We seek a crystal with a maximum zone-centre phonon frequency without LO shift of 751.0 cm⁻¹, within 50.0 cm⁻¹, among 12 crystals of space group Pm-3m that contain carbon. Each candidate is calculated in turn with PET-OMat-S, using UPET.

For each candidate, earlier calculations provide the volume per atom. They are summarised below.

| candidate | volume per atom (Å³) |
|---|---|
| GaCd3C | 20.43 |
| Fe3HgC | 11.84 |
| SrC6 | 10.22 |
| Ti3AlC | 14.59 |
| Mn4C | 10.78 |
| TiCo3C | 10.58 |
| Y3InC | 23.83 |
| Ca3TeC | 25.40 |
| Ti3InC | 15.31 |
| YC6 | 9.39 |
| ScRu3C | 13.56 |
| Pd4C | 14.02 |

For crystals of space group Pm-3m that contain carbon, the maximum zone-centre phonon frequency without LO shift has mostly decreased as the volume per atom increased in earlier results. The choice of the next candidate follows this pattern.

First, Fe3HgC is examined. Its maximum zone-centre phonon frequency without LO shift is 550.7 cm⁻¹. The result is below the target. Moving to a smaller volume per atom leads to YC6, whose volume per atom is 9.39 Å³. The calculation gives 1518.6 cm⁻¹. Fitting a straight line through the last two results points to a volume per atom of about 11.33 Å³. Mn4C is the closest candidate left, at 10.78 Å³, and gives 742.3 cm⁻¹. It meets the target of 751.0 cm⁻¹ within the tolerance. The search ends after three runs.